### Finding the biaxial strain in the (100) plane that gives BaTi2O5 (C2) the band gap I want

The aim is to locate the biaxial strain in the (100) plane for which the band gap of BaTi2O5 (C2) comes to 2.350 eV within 0.004 eV, using PBEsol+U in VASP. The crystal structures were relaxed beforehand with PBEsol. We can run the calculation at -3.6, -2.4, -1.2 and 0 % and at no other setting.

Starting at -3.6 %, the calculation yields 2.294 eV.

The first run used the setting at the very end of the range, and its result was too low, so the search continued with the settings on the only side left, beginning with -1.2 %. It gave 2.349 eV. That meets the target within the tolerance, so we can stop here.